To settle which shear strain between [010] and [001] yields a minimum direct gap of 0.657 eV for BiSbN2O (Cc), within 0.008 eV, a series of PBEsol calculations was run in VASP 6.6.1. Because runs can only be performed at 0, +1.8, +3.6 and +5.4 %, the question comes down to choosing among these settings.

To begin with, a run at 0 % gives 0.700 eV. The search began at the edge of the range, where the result turned out too high. That narrowed the options to settings on one side only, and the following run, with +3.6 %, gives 0.614 eV. A straight line through the last two runs reaches the target at about +1.8 %. The nearest available setting is +1.8 %, which gives 0.662 eV. With that, the target of 0.657 eV is met within the tolerance, and three runs turned out to be enough.